This search determined the biaxial strain in its plane at which the minimum optical phonon frequency of ZrS2 (single layer) equalled 146.92 cm⁻¹ within 0.40 cm⁻¹, using PBE in VASP. The runs were restricted to the following settings: -2, -1, 0, +1 and +2 %.

The run at 0 % came first and gave 144.82 cm⁻¹. The result was too low, and by itself it could not show the direction to take. A run at +1 % followed and gave 141.37 cm⁻¹. A linear estimate from the last two runs gave about -0.6 %, and the calculation was therefore made at -1 %, the nearest setting, yielding 147.03 cm⁻¹. This lay within the tolerance, and no further settings were tried.